Identifying a candidate with the required effective hole mass among crystals that contain selenium

Using GPAW with local orbitals with PBE, the effective hole mass is calculated for candidates from 10 crystals that contain selenium, one at a time, until one reaches 0.19 mₑ within 0.01 mₑ. The band gap of each candidate is known from earlier calculations and is listed below.

```
candidate,structure,band gap (eV)
In2Sb2Te5Se,Cm,0.33
MgMnSe2,Cm,0.93
ZnCdSeS,Cm,1.00
Mg5Te3Se2,Cm,1.89
Cd7Te4Se2S,Cm,0.38
Mg4Te2SeS,P3m1,1.50
Cd5Te3Se2,Cm,0.42
Mg5Cd5Se8S2,Cm,1.20
Mg4TeSeS2,Pm,1.86
Mg2Cd2Te3Se,Amm2,1.09
```

Among crystals that contain selenium, a larger band gap has mostly gone with a larger effective hole mass in earlier results. This trend is used to choose which candidate to try. Mg5Cd5Se8S2 is taken first, and its effective hole mass is 0.41 mₑ. With the value above the target, a candidate with a smaller band gap is needed, and Cd5Te3Se2 (0.42 eV) gives 0.13 mₑ. With the value below the target, a candidate with a larger band gap is needed, and MgMnSe2 (0.93 eV) gives 0.41 mₑ. The search ends without a match. Judging by the results so far and the rule used to guide the search, the sought crystal should have a band gap between 0.42 eV and 0.93 eV, yet none of the untried candidates falls within that range. The closest result was that of Cd5Te3Se2, at 0.13 mₑ.